The minimum direct gap of Ga4In4Se7S (P3m1) is to be brought to 1.35 eV, within 0.02 eV, by choosing the pressure. Each run is an r2SCAN calculation in GPAW 26.7.0. All structures were first relaxed using PBE+D3(BJ). Calculations can only be run at the following settings: 0, 2, 4 and 8 GPa.

Starting at 0 GPa, the calculation gives 0.89 eV. Since the first run was already at an end of the range and came out too low, all remaining settings lie on one side. 2 GPa is next and gives 0.95 eV.

The last step went the right way but not far enough, so we go on to 4 GPa. It gives 1.07 eV. A linear estimate from the last two runs puts the target near 8.7 GPa. We take the closest setting, 8 GPa, and obtain 1.35 eV. That lies within the tolerance, and the search is complete after four runs.

The table below lists every run described above, in the order in which it was carried out.

```
pressure (GPa)  minimum direct gap (eV)
0                                  0.89
2                                  0.95
4                                  1.07
8                                  1.35
```